The task is to find which of 11 crystals that contain oxygen has a bulk modulus of 48.8 GPa, within 7.0 GPa. The bulk modulus is calculated for one candidate at a time, with vdW-DF-cx in SIESTA 5.4.2. Each candidate has already had its formation energy calculated, and these earlier results are summarised below.

```
candidate,formation energy (eV/atom)
W2MoO9 (Cmmm),-2.13
BaSrNb2O6 (Fm-3m),-3.18
GeSnO2 (P4mm),-1.28
TiPbSeO2 (P4/mmm),-1.80
Li2BiSbO6 (R3),-1.45
GePbO2 (P4mm),-1.25
InWO4 (Cmmm),-1.90
LiBiSO (P4/nmm),-1.26
TiO2 (fluorite),-3.11
HfTiO4 (I4_1md),-3.47
LaAuO3 (cubic perovskite),-1.57
```

Among crystals that contain oxygen, a higher formation energy has mostly gone together with a lower bulk modulus in earlier results. This trend, which we apply only within crystals that contain oxygen, guides our choice.

We start with LaAuO3 and obtain a bulk modulus of 163.7 GPa.

The value is too high. A higher formation energy should help, so we take GePbO2, whose formation energy is -1.25 eV/atom, and obtain 48.8 GPa.

The search is thus finished after two runs, since this crystal is the one we set out to find.